Finding the biaxial strain in the (001) plane that gives TaNbO5 (Pmn2_1) a desired mean nearest-neighbour distance

The question addressed here is at which biaxial strain in the (001) plane the mean nearest-neighbour distance of TaNbO5 (Pmn2_1) reaches 1.899 Å, within 0.001 Å, and it is answered by PBEsol calculations in SIESTA. Calculations are available only at -3, -1.5, 0, +1.5 and +3 %, so the answer can be given only in terms of these settings.

A first calculation at -3 % gives a value of 1.902 Å. With the first run at one end of the range producing a value that was too high, only settings lying on one side were left to examine. Of these, 0 % came next, and the result was 1.888 Å. The target therefore lies between the results at -3 % and 0 %, so the next run is made at -1.5 %, between the two, and gives 1.898 Å. This falls within the tolerance around the target of 1.899 Å, so the search closes after three runs.